The task is to find the biaxial strain in the (110) plane that brings the maximum zone-centre phonon frequency without LO shift of TaIrGe (half-Heusler) to 216.5 cm⁻¹, within 0.9 cm⁻¹, using r2SCAN in the unnamed code. Here the choice is fixed in advance: a run is possible at -2, -1, 0, +1 and +2 % and at no other setting.

The first run, at +2 %, gives 206.3 cm⁻¹. Because the first run used an extreme setting and undershot, every remaining candidate lies on the same side. Next up is 0 %, and it comes out at 208.4 cm⁻¹. Right direction, but not far enough yet. Next is -2 %, further along, with 224.6 cm⁻¹. Put a straight line through the last two results and it crosses the target around -1.0 %. The closest setting on offer is -1 %, which gives 216.3 cm⁻¹. Here the result is inside the tolerance, and the search is done after four runs.